To find which of 12 crystals that contain gallium came to a mean nearest-neighbour distance of 2.733 Å, within 0.030 Å, candidates were calculated singly in VASP 6.6.1 with r2SCAN.

For all candidates, the mean atomic mass was known beforehand:

| candidate | mean atomic mass (u) |
|---|---|
| GaIn3Sb4 (Amm2) | 113 |
| Ga5InAs6 (P3m1) | 76 |
| Al2GaIn5Se8 (C2) | 83 |
| AlGa2InPN3 (Pm) | 44 |
| Al2Ga3InP6 (Cm) | 47 |
| LuGa2Ni2 (I4/mmm) | 86 |
| GaIn7As8 (Pm) | 92 |
| GaCd2AuO4 (Aem2) | 69 |
| CaGaPt (Pnma) | 102 |
| Al3Ga3As4P2 (P1) | 54 |
| Ga2In3As5 (C2) | 86 |
| YSc4Ga2N7 (Cm) | 36 |

The choice of candidates followed earlier results for crystals that contain gallium, in which a higher mean atomic mass mostly came with a larger mean nearest-neighbour distance.

Ga2In3As5 was calculated first. Its mean nearest-neighbour distance was 2.514 Å.

The result was too low, so a crystal with a higher mean atomic mass was taken next: CaGaPt, whose mean atomic mass is 102 u. It gave 2.726 Å.

This was the crystal sought, and the search ended after two runs.